To find which of 10 crystals that contain cadmium came to a mean nearest-neighbour distance of 2.7050 Å, within 0.0200 Å, candidates were calculated singly in SIESTA with revPBE+D3. Below, the already known mean atomic mass is listed for every candidate.

| candidate | structure | mean atomic mass (u) |
|---|---|---|
| Zn3CdSe4 | Pm | 78 |
| Zn3CdTe4 | Pm | 102 |
| Zn3Cd2Te4Se | Imm2 | 101 |
| CdHgS2 | R3m | 94 |
| CsRbCd2F6 | Fm-3m | 56 |
| Cd2PCl | R3m | 73 |
| CdSnO2 | P4/nmm | 66 |
| ZnCdO2 | P-4m2 | 52 |
| Cd2AsI | P3m1 | 107 |
| ZnBe2CdTe3Se | Cm | 82 |

In earlier results for crystals that contain cadmium, those with a higher mean atomic mass tended to have a larger mean nearest-neighbour distance. Candidates were chosen with this in mind. For the first candidate, Zn3Cd2Te4Se, the result was 2.6445 Å. The value lay below the target, so Cd2AsI, with a higher mean atomic mass (107 u), followed. It gave 2.7064 Å. As this crystal met the target of 2.7050 Å, it was taken as the result of the search.